The task is to find the pressure at which In2Au (antifluorite) has a longitudinal speed of sound of 3.41 km/s, within 0.01 km/s, using PBEsol in VASP. The choice is limited to 0, 1, 2, 3 and 4 GPa, since runs are possible only there.

The first run, at 0 GPa, gives 3.13 km/s. Too low at the end of the range: the first run leaves only one side to search. Running 2 GPa next gives 3.29 km/s.

Continuing in the same direction, a run at 3 GPa gives 3.37 km/s. Since the last step fell short, the search moves on to 4 GPa, which gives 3.44 km/s. The search ends without a match. Settings 3 GPa and 4 GPa are neighbours whose results enclose 3.41 km/s, yet both miss the tolerance. The best available is 4 GPa (3.44 km/s), and interpolating between the two gives about 3.6 GPa.